The goal is a crystal with a shear modulus of 18 GPa, within 1 GPa, from a pool of 9 crystals that contain tellurium. Calculations with SevenNet-l3i5, run in SevenNet 0.13.0, check the candidates one by one. From earlier calculations, the volume per atom of each candidate is already known:

| candidate | volume per atom (Å³) |
|---|---|
| Zn4Te3S (Pmm2) | 27.06 |
| MnCdTe2 (P4/mmm) | 26.91 |
| Ge3SnTe2Se2 (Pm) | 27.47 |
| MgZnHg3Te5 (Cm) | 34.92 |
| NiPdTe4 (C2/m) | 24.22 |
| MgZnCd3Te5 (Cm) | 34.59 |
| BaTiTe3 (P6_3/mmc) | 31.36 |
| Cd3HgTeS3 (Cm) | 28.73 |
| RuTeS (Cm) | 20.71 |

The search is guided by earlier results for crystals that contain tellurium, in which a larger volume per atom usually came with a lower shear modulus. The search starts with Cd3HgTeS3, whose shear modulus turns out to be 13 GPa. Since the result is too low, the search turns to NiPdTe4, whose volume per atom is smaller at 24.22 Å³. Its result is 16 GPa. The last two results, taken along a straight line, suggest a volume per atom of about 21.21 Å³. Among the remaining candidates, RuTeS with 20.71 Å³ lies closest. Its result is 24 GPa. NiPdTe4 gave the closest result, 16 GPa, but it does not settle the question. The runs so far and the rule guiding the search suggest that the crystal in question would have a volume per atom from 20.71 Å³ to 24.22 Å³. No untried candidate falls within those bounds, so the search ends here without a hit.